My aim was to find the share of Se replaced by S for which the band gap of ThSeO (P4/nmm) comes to 0.820 eV with an accuracy of 0.020 eV. I did this with PBEsol in VASP. My calculations are limited to the settings 0, 25, 50, 75 and 100 %.

At 50 %, where I began, the value came out as 0.748 eV. The value was below the target, but with only one run I did not know in which direction to change the setting. I therefore tried 25 % next and got 0.666 eV. A linear estimate from the last two runs put the target at about 72 %. I could not use that value exactly, so I ran 75 % instead and obtained 0.823 eV. That is close enough to the target of 0.820 eV, and the search ended after three runs.